Among 8 crystals that contain gold, we want the one whose heat capacity at 300 K lies within 0.04 J/(K·mol of atoms) of 24.87 J/(K·mol of atoms). We calculate the heat capacity at 300 K for one candidate at a time with PET-OMAD-S, using UPET 0.3.1. We already have the mean atomic mass for all candidates, as listed here.

| candidate | mean atomic mass (u) |
|---|---|
| Li3Au (Fm-3m) | 54.45 |
| LuAuSn (half-Heusler) | 163.55 |
| AgAu (P4/mmm) | 152.42 |
| ScAu2 (I4/mmm) | 146.30 |
| CdAu (Pmma) | 154.69 |
| MgAuSb (half-Heusler) | 114.35 |
| LuAu (CsCl type) | 185.97 |
| Ga2Au (antifluorite) | 112.14 |

Earlier results for crystals that contain gold show that those with a higher mean atomic mass mostly have a higher heat capacity at 300 K. We use this to guide the choice of the next candidate. We start with Ga2Au. It gives 24.80 J/(K·mol of atoms). Since the value is too low, the next choice is MgAuSb, whose mean atomic mass of 114.35 u is higher. It yields 24.85 J/(K·mol of atoms). That meets the requirement, and this crystal is the one the search was after. The search took two runs.